Which of 13 crystals that contain calcium has an effective electron mass of 0.53 mₑ, within 0.03 mₑ? To find out, we calculate the effective electron mass of one candidate after another with PBEsol in VASP 6.6.1. For each candidate, the minimum direct gap is already known from previous calculations. The values are:

```
candidate     structure  minimum direct gap (eV)
CaClF            P4/nmm                     5.52
Cs4CaPb3Br12      Im-3m                     2.27
CaLi4Se2I2       P4/mmm                     2.32
CaHfAl2O6         I-42m                     3.09
CaMgC4             Cmmm                     2.47
Ca2BiCl            P3m1                     0.98
CaTeO4           I4_1/a                     2.04
SrCaZr2O6          Cmmm                     3.28
CaZr2PbO6          Cmmm                     2.96
CaGe2O5            C2/c                     2.70
Ca4Sb2O          I4/mmm                     1.08
Ca8MgCdSe10        P3m1                     1.23
Ba3CaTa2O9     P6_3/mmc                     3.65
```

Since earlier results for crystals that contain calcium show that a larger minimum direct gap mostly goes with a larger effective electron mass, the minimum direct gap serves as a guide in this search.

A first calculation, for CaMgC4, yields 0.46 mₑ. Since the value is too low, the next candidate is CaGe2O5, with a larger minimum direct gap of 2.70 eV. Its result is 0.34 mₑ. Contrary to the rule of thumb, CaGe2O5 lies further from the target than before. So the minimum direct gap does not decide alone, and we go on. Since the value is too low, the next candidate is SrCaZr2O6, with a larger minimum direct gap of 3.28 eV. Its result is 0.52 mₑ. Since this is within the tolerance of the target, no further crystals need to be examined.